The task is to find, among 8 crystals of 5 elements, a crystal with a band gap of 2.2 eV, give or take 0.1 eV. Calculations with mBJ, carried out in VASP, are made for one candidate after another. Before these calculations, the crystal structures had been relaxed with a different method, namely r2SCAN.

The mean atomic mass is already known for every candidate, and the table below lists it.

| candidate | mean atomic mass (u) |
|---|---|
| ZnAg2GeTe2Se2 (P1) | 95.9 |
| ScTaVAlO8 (I-4) | 36.0 |
| Al5In3Sb3As2P3 (Pm) | 68.0 |
| ZnCd3Si2Ge2O12 (P1) | 39.8 |
| ZnAu2GeTe2Se2 (P1) | 118.1 |
| Zn2Ag4Si2S5O3 (P1) | 51.7 |
| ZnCu2GeTe2Se2 (P1) | 84.8 |
| KSrZrNbO6 (F-43m) | 40.7 |

Since earlier results for crystals of 5 elements show that a higher mean atomic mass mostly goes with a smaller band gap, the mean atomic mass of each candidate serves as a guide in choosing which one to try.

We start with KSrZrNbO6, for which the calculation gives 3.2 eV.

Being above the target, the result points toward a higher mean atomic mass, so we calculate Zn2Ag4Si2S5O3 (51.7 u) and find 2.2 eV.

This is within the tolerance around the target of 2.2 eV, so the crystal sought has been found.